## Biaxial strain in the (001) plane as a means of setting the mean nearest-neighbour distance of Nb (bcc)

At which biaxial strain in the (001) plane does the mean nearest-neighbour distance of Nb (bcc) come to 2.880 Å, within 0.001 Å? This question is addressed by EAM calculations performed with LAMMPS. The search is restricted to the discrete settings 0, +0.8, +1.6 and +2.4 %.

Starting at +2.4 %, we obtain 2.889 Å. The result to date is too high. It is established that stretching a crystal usually moves its atoms apart, so the search continues with +1.6 %, for which a value of 2.880 Å is obtained. The result agrees with 2.880 Å to within the tolerance, so the search ends here, after two runs in total.